**Tuning the density of NbC (rock salt) by share of C replaced by N**

Calculations with MACE-MPA-0 in MACE were used to determine at which share of C replaced by N the density of NbC (rock salt) came to 7.789 g/cm³, within 0.020 g/cm³. Only the settings 0, 25, 50, 75 and 100 % were available for the runs.

The first run, at 75 %, gave 7.973 g/cm³. The value was too high. Since one run alone did not show which way to go, a second run followed at 50 %, giving 7.899 g/cm³. Since the last step had not gone far enough, the search continued in the same direction to 25 %, which gave 7.780 g/cm³. This was within the tolerance, and the search ended there. By interpolation between the runs, the value of exactly 7.789 g/cm³ would have been obtained at about 26.9 %.

The complete sequence of runs is summarised in the table that follows.

```json
[
  {"share replaced (%)": 75, "density (g/cm³)": 7.973},
  {"share replaced (%)": 50, "density (g/cm³)": 7.899},
  {"share replaced (%)": 25, "density (g/cm³)": 7.780}
]
```